# Finding the thickness of a film with (111) faces at which TiGa3 (Cu3Au type) reaches a target density of states near the Fermi level

The density of states near the Fermi level of TiGa3 (Cu3Au type) depends on the thickness of a film with (111) faces. Using r2SCAN in VASP, we search for the setting that brings it to 0.32 states/eV per atom, within 0.01 states/eV per atom. Each run must use one of the following settings: 4.5, 6.8, 9.1 and 11.4 Å.

A first calculation is made at 6.8 Å. The result is 0.52 states/eV per atom. Too high so far. To find out which way the value moves, we try 4.5 Å and obtain 0.55 states/eV per atom. The value has moved the wrong way. Going to the other side, the run at 11.4 Å gives 0.29 states/eV per atom. Between 6.8 Å and 11.4 Å the value passes the target. The setting 9.1 Å in this interval is tried next and yields 0.32 states/eV per atom. This result lies within the tolerance of the target, and the search ends here.